I looked for a density of states near the Fermi level of 0.473 states/eV per atom, within 0.010 states/eV per atom, among 10 crystals of the NiAs type. Each candidate was calculated in turn, using optB88-vdW in VASP.

Earlier calculations give the volume per atom for each candidate:

<table>
<tr><th>candidate</th><th>volume per atom (Å³)</th></tr>
<tr><td>NiBi</td><td>19.9</td></tr>
<tr><td>PtSn</td><td>20.9</td></tr>
<tr><td>NiTe</td><td>18.8</td></tr>
<tr><td>NiS</td><td>13.5</td></tr>
<tr><td>PdSb</td><td>21.2</td></tr>
<tr><td>PtSb</td><td>21.7</td></tr>
<tr><td>NiSe</td><td>15.6</td></tr>
<tr><td>InAs</td><td>24.3</td></tr>
<tr><td>NiSb</td><td>17.8</td></tr>
<tr><td>MnAs</td><td>15.8</td></tr>
</table>

Among crystals of the NiAs type, a larger volume per atom mostly goes with a lower density of states near the Fermi level. That guides the choice here.

The first run was for InAs. It gave a density of states near the Fermi level of 0.454 states/eV per atom. The result was below the target. So I went to a smaller volume per atom and chose PdSb (21.2 Å³). That gave 0.466 states/eV per atom. This one fits, so I stopped here.